Question: which of 16 crystals of four elements has an effective electron mass of 1.4 mₑ, within 0.1 mₑ? Effective electron mass was calculated one candidate at a time with WC in SIESTA 5.4.2.

Known band gaps from earlier calculations, per candidate:

| candidate | structure | band gap (eV) |
|---|---|---|
| Al3Ga2As4P | Imm2 | 1.220 |
| MgZn2CdTe4 | P3m1 | 0.979 |
| Zr2TiSiO8 | I-4 | 3.066 |
| BaTi2SnO6 | Amm2 | 1.179 |
| YSc2InN4 | P2/m | 0.700 |
| BeCdNCl | P3m1 | 0.567 |
| La2SiGeO7 | Cm | 4.204 |
| TaNbAg2O6 | R-3 | 1.383 |
| Sc2SiGeO7 | Cm | 4.484 |
| Li2TaNbO6 | R-3 | 2.713 |
| MgZnGeO4 | Cm | 1.403 |
| BaSr2Zr3O9 | Cmmm | 3.148 |
| K2BaGeO4 | I-4 | 2.923 |
| TaNbAl2O8 | Cm | 3.544 |
| Mg3ZnCd2Te6 | Cm | 1.383 |
| Mg3CdSe2S2 | Pm | 2.026 |

In crystals of four elements, the band gap and effective electron mass have mostly moved together in earlier results: a larger band gap, a larger effective electron mass. That is used to pick the next candidate.

I started with MgZnGeO4. Result: 0.3 mₑ. The result is too low. TaNbAl2O8, whose band gap is 3.544 eV and so larger, gives 1.4 mₑ. This crystal meets the target within the tolerance. Total: two runs.